## Which of the crystals of space group P-4m2 has the wanted elastic constant C13

Which of 10 crystals of space group P-4m2 has an elastic constant C13 of 54.5 GPa, to within 3.0 GPa? I answer it with vdW-DF-cx in SIESTA, one candidate after another. We already have the volume per atom for every candidate from earlier calculations. They are:

| candidate | volume per atom (Å³) |
|---|---|
| AlTlSb2 | 33.601 |
| HfSnC2 | 16.243 |
| Si3Sn | 23.906 |
| Si3Ge | 21.302 |
| GaAgTe2 | 30.669 |
| Al3CuP2Se2 | 21.531 |
| AgGaS2 | 21.539 |
| GeSnPb2 | 35.937 |
| HfSiC2 | 13.134 |
| GaTlSb2 | 33.613 |

The choice follows a trend from earlier results for crystals of space group P-4m2: a larger volume per atom mostly comes with a lower elastic constant C13.

First comes GaTlSb2. Its elastic constant C13 is 29.9 GPa. That is too low, so I take a crystal with a smaller volume per atom next: GaAgTe2, whose volume per atom is 30.669 Å³. It gives 53.6 GPa. This meets the target 54.5 GPa within the tolerance, and the search ends with this crystal.